Choosing one of the crystals that contain zinc by its shear modulus

Among 15 crystals that contain zinc, I searched for the one whose shear modulus is 9.7 GPa, with a tolerance of 1.0 GPa. I calculated the shear modulus for each candidate in turn using SevenNet-0+D3(BJ) in SevenNet 0.13.0. The table below lists the mean nearest-neighbour distance of each candidate, taken from earlier calculations.

| candidate | mean nearest-neighbour distance (Å) |
|---|---|
| ZnIn2Se4 (Aem2) | 2.536 |
| ZnCdHgTe3 (P3m1) | 2.735 |
| Zn2HgO3 (R3) | 2.032 |
| SrZnNF (P4/nmm) | 2.282 |
| MgZn2CdO4 (P3m1) | 2.004 |
| CaZnCl4 (P2/m) | 2.510 |
| Zn4SiSnO8 (F-43m) | 1.891 |
| Zn5SeS4 (Imm2) | 2.342 |
| LaZnSbO (P4/nmm) | 2.559 |
| MgHf2ZnO6 (R3) | 2.036 |
| ZnCd2O3 (Imm2) | 2.065 |
| Mg2ZnCdS4 (P3m1) | 2.410 |
| MgZnCl4 (C2/m) | 2.468 |
| Sc2ZnSe2S2 (Cmm2) | 2.417 |
| Zn5HgSe2S4 (Cm) | 2.375 |

I chose the next candidate based on earlier results for crystals that contain zinc, where a larger mean nearest-neighbour distance usually comes with a lower shear modulus.

1. For Zn5HgSe2S4, the first candidate, I got a shear modulus of 22.4 GPa.
2. To bring the result down, I went to LaZnSbO, which has a larger mean nearest-neighbour distance (2.559 Å). Its result was 23.2 GPa.
3. The result of LaZnSbO went against the trend I had assumed, which means the mean nearest-neighbour distance does not explain everything. I continued with the remaining candidates. Because the result was too high, I looked for a larger mean nearest-neighbour distance and chose ZnCdHgTe3 at 2.735 Å. I got 8.7 GPa.

That meets the target of 9.7 GPa within the tolerance, so this is the crystal I wanted, found after three runs.